The task is to find which of 13 crystals that contain germanium has a minimum direct gap of 2.6 eV, to within 0.1 eV. The minimum direct gap is calculated for one candidate at a time with HSE06@PBE in GPAW 26.7.0. The geometries used here are those obtained from an earlier relaxation with rVV10.

The mean atomic mass of each candidate is already known and is listed below.

```
candidate	mean atomic mass (u)
Ge3SnSe2S2 (Pm)	69.83
InGeBi3Te7 (P3m1)	142.30
Ge2Pb2TeSe2S (Pm)	109.66
Ge3Sn3Te3SeS2 (Cm)	91.66
Ge4TeSeSO (Pm)	68.14
Ge6Sn2Te3Se5 (Pm)	90.68
GeSn3O4 (Cm)	61.59
CdGe2Cl6 (P-3m1)	52.26
Ge4Se3S (Pm)	69.94
ZnGeSn2O4 (P4/nmm)	54.93
InGe2SbS5 (P3m1)	60.24
GeTe (wurtzite)	100.11
GeSnO2 (Cmc2_1)	55.83
```

Earlier results for crystals that contain germanium show that those with a higher mean atomic mass mostly have a smaller minimum direct gap. This guides the choice of candidates.

GeTe was calculated first and gives 1.6 eV. The value falls short of the target. We therefore moved to Ge3SnSe2S2, whose mean atomic mass is lower at 69.83 u, and obtained 1.6 eV. This is below the target, so a crystal with a lower mean atomic mass was chosen next: CdGe2Cl6, whose mean atomic mass is 52.26 u. It gives 3.7 eV. The last two results, joined by a straight line, point to a mean atomic mass of about 61.46 u. GeSn3O4, with 61.59 u, is the closest remaining candidate and gives 2.6 eV. This crystal fits the target, and the search stops here.